### Strain along [0001] under uniaxial stress required for a given maximum zone-centre phonon frequency without LO shift of LaAgO2 (R-3m)

This section determines the strain along [0001] under uniaxial stress required for LaAgO2 (R-3m) to reach a maximum zone-centre phonon frequency without LO shift of 589.4 cm⁻¹ within 2.0 cm⁻¹. All runs were performed in VASP at the PBEsol level. Calculations are available only at -2, -1, 0, +1 and +2 %.

The first run, at +1 %, gave 571.4 cm⁻¹.
A value below the target was obtained, and one run alone gives no direction, so +2 % was tried next, with the result 562.1 cm⁻¹.
Joining the last two results by a straight line puts the target at roughly −0.9 %. At −1 %, the nearest available setting, the result was 588.9 cm⁻¹.
This is within the tolerance of the target, and the search was ended after three runs.